The aim is a crystal among 11 crystals that contain lead whose Debye temperature is 765 K, within 30 K. The Debye temperature is obtained with PET-MAD-S 1.6 in UPET 0.3.1 for one candidate after another.

Earlier calculations give the mean nearest-neighbour distance for every candidate, as listed below.

```
candidate            mean nearest-neighbour distance (Å)
Pb3SeS2 (P-3m1)                                   3.0089
Si4PbC5 (R3m)                                     1.9092
PdPb4 (Ccce)                                      2.9072
Hg3PbS4 (P-43m)                                   2.6133
Si9Ge2PbC12 (P3m1)                                1.9111
Pb2SeS (R-3m)                                     3.0231
CaZrAg2Pb2 (P-62m)                                2.9384
SnPb2TeSe2 (I4/mmm)                               3.0805
Li2MgPb (P6_3/mmc)                                2.8543
Si7Pb3 (R3m)                                      2.4837
Cd2PbTe2Se (Cm)                                   2.7761
```

Earlier data on crystals that contain lead show that the Debye temperature is mostly lower where the mean nearest-neighbour distance is larger. This holds for crystals that contain lead and directs the search.

1. The first candidate is Hg3PbS4, with a Debye temperature of 87 K.
2. Too low, so the search moves to a smaller mean nearest-neighbour distance. Si9Ge2PbC12, with 1.9111 Å, gives 860 K.
3. With the value too high, the next candidate is Si7Pb3, with a larger mean nearest-neighbour distance (2.4837 Å). It yields 276 K.

Closest result: Si9Ge2PbC12, with 860 K. According to the results and the search rule, the wanted mean nearest-neighbour distance lies between 1.9111 Å and 2.4837 Å. None of the untried candidates has a value there.